Calculations with revTPSS, performed in VASP 6.6.1, are used to determine the biaxial strain in the (110) plane at which TaRu (P4/mmm) attains a volume per atom of 15.567 Å³, within 0.020 Å³. Results may be obtained at -1, 0, +1 and +2 %, but not at intermediate or other settings.

The first run, at +2 %, gives 15.798 Å³. At this stage the result was too high. It is known that stretching a crystal usually gives it more volume. Accordingly, the search moved to 0 %, where the calculated value was 15.555 Å³. This satisfies the tolerance. In total the search comprised two runs.